A target density among crystals that contain titanium

Target: a density of 3.739 g/cm³, with a tolerance of 0.200 g/cm³. Candidates: 10 crystals that contain titanium. Each is calculated in turn with WC in SIESTA 5.4.2. Below, each candidate appears with its mean atomic mass, which is already known.

| candidate | mean atomic mass (u) |
|---|---|
| Hf3Ti4N7 (C2/m) | 58.93 |
| ZrHfTi2O8 (Pm) | 41.12 |
| TiCd (P4/nmm) | 80.14 |
| PbTiO3 (P4mm) | 60.61 |
| HfTiB4 (P6/mmm) | 44.93 |
| HfTi3Si4 (Pmmm) | 54.30 |
| Zr2HfTiS8 (C222) | 55.44 |
| Ba2TiSnO6 (P4/mmm) | 53.72 |
| HfTi2SnO8 (Imm2) | 43.41 |
| ZrTiMoSi6 (P2) | 44.84 |

Among crystals that contain titanium, a higher mean atomic mass has mostly gone with a higher density in earlier results, and this guides which candidate we try.

First up is Zr2HfTiS8, which gives 4.205 g/cm³. The value is above the target. A lower mean atomic mass is therefore sought, and Ba2TiSnO6 (53.72 u) is calculated next, giving 6.619 g/cm³. Contrary to the rule of thumb, Ba2TiSnO6 takes us further from the target. The mean atomic mass is clearly not the only factor, and we continue. Since the result was above the target, I moved to a lower mean atomic mass and tried ZrHfTi2O8 (41.12 u), which gave 3.811 g/cm³. The result is close enough to 3.739 g/cm³, so we have found the crystal we were after.